The task is to find the biaxial strain in the (0001) plane at which GeTe (R3m) has a volume per atom of 27.969 Å³, to within 0.050 Å³. The calculations use rSCAN in VASP 6.6.1. The choice of settings is limited to -2, -1, 0, +1 and +2 %.

We start at 0 % and obtain 28.166 Å³. The value so far is too high. Since stretching a crystal usually gives it more volume, the next run uses -2 %. It gives 27.763 Å³. From the last two runs, a linear estimate gives roughly -1.0 %. The nearest setting is -1 %, with a result of 27.939 Å³. The value is close enough to the target, so the search ends after three runs.